I want to find which of 9 crystals of space group C2 has a band gap of 2.912 eV, within 0.070 eV. I calculate the band gap one candidate at a time with LDA in FLEUR MaX-R8.1. The geometries come from an earlier relaxation with r2SCAN. The candidates and their mean atomic masses, which are already known:

| candidate | mean atomic mass (u) |
|---|---|
| Ta2Nb2AsP3 | 89.44 |
| GaPSe2S2 | 53.79 |
| Al2Ag2SeS3 | 55.61 |
| La3Y3Nb2O14 | 49.69 |
| AlIn3Sb2As2 | 95.60 |
| TaNb3P4 | 72.95 |
| Ta3NbN4 | 86.47 |
| Al2Au2SeS3 | 77.88 |
| InPSe2S2 | 61.31 |

In earlier results for crystals of space group C2, the mean atomic mass and the band gap mostly move in opposite directions, with a higher mean atomic mass usually meaning a smaller band gap. This guides my choice.

I start with Ta3NbN4, which gives 0.455 eV.

That is too low, so I take a crystal with a lower mean atomic mass: GaPSe2S2, with 53.79 u. It gives 1.703 eV.

The result is too low. Next is La3Y3Nb2O14, whose mean atomic mass is lower at 49.69 u, and it gives 2.890 eV.

So this is the one, found after three runs.